This section asks which share of Ga replaced by Al gives Ga3In2SbAs4 (Cm) a formation energy of -0.235 eV/atom, within 0.003 eV/atom. Each run is a PBEsol calculation in VASP. The calculations are limited to a fixed set of settings, namely 0, 33.3, 66.7 and 100 %.

The search begins at 0 %, with a result of -0.214 eV/atom. With the first run already at an end of the range and its value too high, there was just one direction left to go. Moving that way to 66.7 % gave -0.244 eV/atom. A straight line through the last two runs reaches the target at about 47 %. The nearest available setting is 33.3 %, which gives -0.233 eV/atom. That is within the tolerance, so the search stops here.